Adjusting thickness of a film with (111) faces to reach a set density of states near the Fermi level for Rb2WCl6 (Fm-3m)

Search over the thickness of a film with (111) faces for Rb2WCl6 (Fm-3m), target density of states near the Fermi level 1.206 states/eV per atom, tolerance 0.006 states/eV per atom. Method PBEsol, program VASP 6.6.1. Settings that can be run are limited to 5.7, 11.4, 17 and 22.7 Å.

First run at 5.7 Å: 1.306 states/eV per atom. The starting setting was the end of the available range, and its value was too high. The search can move in one direction only. Next: 17 Å, giving 1.204 states/eV per atom. The target was 1.206 states/eV per atom, and this result is within tolerance. Done.